Which of 14 crystals that contain gallium reaches a band gap of 1.557 eV, within 0.100 eV? To answer this, the band gap is computed with rSCAN in VASP for one candidate at a time. A prior relaxation with PBEsol provided the crystal structures on which these calculations are based.

Each candidate's mean atomic mass is already known and serves as a guide. The values are listed below.

| candidate | mean atomic mass (u) |
|---|---|
| GaInN2 (Cm) | 53.14 |
| Al3Ga3InP7 (Cm) | 44.41 |
| ScGa3O6 (R3) | 35.01 |
| Ga2O3 (R-3c) | 37.49 |
| Li2Ga4CuAgS8 (Amm2) | 45.04 |
| Ga5InN6 (Cm) | 45.62 |
| GaIn (R-3m) | 92.27 |
| Al2GaIn3N6 (P31m) | 46.02 |
| GaBi (zinc blende) | 139.35 |
| AlGa3In2AsP5 (Cm) | 57.97 |
| ZnGa4CdO8 (F-43m) | 41.76 |
| ScGa3In2N6 (Cm) | 47.32 |
| GaNi6Si2 (P-62m) | 53.12 |
| LaYGa2O6 (Fm-3m) | 46.33 |

Among crystals that contain gallium, earlier results show that those with a higher mean atomic mass mostly have a smaller band gap. This guides the choice of the next candidate.

The search starts with GaInN2, and the calculation gives 0.842 eV.

With the last result too low, Ga2O3 is chosen next for its lower mean atomic mass of 37.49 u. Its calculation gives 3.416 eV.

A linear estimate based on the last two results points to a mean atomic mass of about 48.79 u, so ScGa3In2N6, whose mean atomic mass of 47.32 u is nearest among those left, is calculated next. It gives 1.558 eV.

With this value the crystal meets the requirement, and no further candidates need to be calculated.